### Tuning the mean nearest-neighbour distance of NbFeSe4 (Cm) by biaxial strain in the (100) plane

This entry determines, by PBE+D3(BJ) calculations in the unnamed plane-wave code, the biaxial strain in the (100) plane at which NbFeSe4 (Cm) attains a mean nearest-neighbour distance of 2.4383 Å within 0.0005 Å. I can only run calculations at the following settings: -1, -0.5, 0, +0.5 and +1 %.

At −0.5 % the result is 2.4363 Å. I next try 0 %, because the current value is too low and stretching a crystal usually moves its atoms apart. The run gives 2.4386 Å. The result falls inside the tolerance, and I stop the search at this point.